Finding the biaxial strain in the (100) plane that gives Fe2PdRu (P4/mmm) a chosen volume per atom

The goal is a volume per atom of 13.748 Å³ for Fe2PdRu (P4/mmm), with a tolerance of 0.005 Å³. We vary the biaxial strain in the (100) plane and calculate each case with MACE-MPA-0 in MACE. The available settings are limited to -1.5, -0.75, 0, +0.75 and +1.5 %. Other settings cannot be computed.

We start at 0 %. The result is 13.680 Å³.

Here the result is too low. Since stretching a crystal usually gives it more volume, we can tell where to look rather than guess. The next run uses +1.5 %, and it yields 13.751 Å³. The run at +1.5 % gives 13.751 Å³, which is close enough to 13.748 Å³. The search ends after two runs.